We search for the pressure that brings the density of TaNbN2 (C2/m) to 11.79 g/cm³ within 0.01 g/cm³, using PBE in GPAW. We can run calculations only at 0, 1.5, 3 and 6 GPa.

At 0 GPa, the first run yields 11.56 g/cm³. The current result is too low, and pressure raises the density. The search therefore tries 3 GPa next and obtains 11.68 g/cm³.

The linear estimate from the last two runs puts the target near 5.8 GPa. We run the closest setting, 6 GPa, and get 11.79 g/cm³. That meets the target of 11.79 g/cm³ within the tolerance, and the search stops.

The table below lists every run described above, in the order we made them.

| pressure (GPa) | density (g/cm³) |
|---|---|
| 0 | 11.56 |
| 3 | 11.68 |
| 6 | 11.79 |